Calculations with PBE in CP2K 2026.2, performed for one candidate at a time, were used to find which of 14 films that contain zinc has a work function of 3.537 eV, within 0.070 eV. Values of the mean nearest-neighbour distance from earlier calculations are available for all candidates and are collected in the table below.

| candidate | crystal structure | film | mean nearest-neighbour distance (Å) |
|---|---|---|---|
| ZnNi2Hg(110) | – | 8 Å, Hg at the surface | 2.520 |
| Zr10Zn3Cu2(100) | – | 8 Å, Cu at the surface | 2.867 |
| ZnPd2(010) | Pnma | 8.4 Å | 2.590 |
| ZnNi(110) | P4/mmm | 5.8 Å | 2.476 |
| ZnAl4Pd(100) | I422 | 12.4 Å | 2.568 |
| Zr2Zn(100) | – | 8 Å, Zn at the surface | 2.928 |
| Zr10Zn3Cd2(100) | – | 8 Å, Cd at the surface | 2.962 |
| Ba3Zn6Bi2As4(101) | – | 12 Å, Bi at the surface | 2.731 |
| Sr2ZnAg3(110) | – | 8 Å, Zn at the surface | 2.922 |
| Zn2Pb3S5(001) | – | 15 Å, Zn at the surface | 2.644 |
| Ti2Zn(001) | I4/mmm | 5.4 Å | 2.730 |
| ZnSnAsP(11-20) | R3m | 6.2 Å | 2.477 |
| Sc2ZnPt(110) | Heusler | 9.3 Å | 2.741 |
| MgSc6Zn2Al3(110) | – | 7 Å, Zn at the surface | 2.923 |

In earlier results for films that contain zinc, those with a larger mean nearest-neighbour distance were mostly found to have a smaller work function, and the candidates were selected accordingly.

For Zr10Zn3Cd2(100), the first candidate, the calculated work function is 3.415 eV.

With the value below the target, we turned to Zr2Zn(100), whose mean nearest-neighbour distance is smaller at 2.928 Å, giving 3.533 eV.

The search among crystals stopped here, with the sought crystal identified after two runs.